In this example, the question is at which biaxial strain in the (10-10) plane the density of MgZn3O4 (P3m1) reaches 5.07 g/cm³, within 0.01 g/cm³. To answer it, we run calculations with rigid-ion Morse in LAMMPS. You cannot pick any value you like here. Runs are possible at -2.25, -1.5, -0.75 and 0 %, and at no other settings.

To begin, a run at 0 % yields 5.03 g/cm³. So far the value is too low. Since stretching a crystal usually lowers its density, the next setting should lie on the side this points to, so we try -0.75 %. It gives 5.06 g/cm³. We are now within the tolerance, which ends the search after two runs.